Searching crystals that contain nitrogen for a target transverse speed of sound

Among 12 crystals that contain nitrogen, we look for a transverse speed of sound of 8.1 km/s, within 0.2 km/s. One candidate at a time, PBEsol calculations in Quantum ESPRESSO give the transverse speed of sound. We start from the volume per atom of each candidate, which earlier calculations provide. These values appear in the table below.

```
candidate	structure	volume per atom (Å³)
Sc2AlInN4	Pmmm	10.9
TaNbN2	Imm2	10.6
Sc4InN5	I4/m	11.4
YSc2N3	Immm	12.2
Ti2CN4	P-3m1	10.3
SrCa2SbN	P4/mmm	23.8
B2PN	Pmn2_1	8.6
B4PN3	P-43m	7.3
KN3	R-3m	20.0
MgZr2IN3	P4/mmm	15.2
V2CN	P-6m2	10.0
ScN	rock salt	11.1
```

Among crystals that contain nitrogen, a larger volume per atom mostly goes with a lower transverse speed of sound, according to earlier results. This guides which candidate we try. We begin with Sc2AlInN4 and obtain a transverse speed of sound of 5.1 km/s. We need a higher result, so we take B4PN3, with a smaller volume per atom of 7.3 Å³. The calculation gives 9.0 km/s. From the last two points, a straight line gave about 8.1 Å³ for the volume per atom at the target. B2PN, with 8.6 Å³, was nearest among those left and gave 8.0 km/s. That makes this crystal the one we want, and we stop here.